### TaAsF8 (Cmmm) and its band gap: a scan of pressure

This entry records a search for the pressure that brings the band gap of TaAsF8 (Cmmm) to 2.61 eV, with a tolerance of 0.01 eV. Each run uses PBE+D3(BJ) in GPAW. Calculations are available only at 0, 0.5, 1, 1.5 and 2 GPa.

At 0 GPa, the first calculation gives 2.76 eV. With the first result too high at an end of the range, only one side of the settings was left to try. Setting 0.5 GPa came next and yielded 2.74 eV. The last step went the right way but not far enough, so the next run is at 1.5 GPa. It gives 2.65 eV. A linear estimate from the last two runs puts the target at roughly 1.94 GPa. The closest setting available is 2 GPa, and it gives 2.61 eV. As this is within the tolerance around the target, the search ends.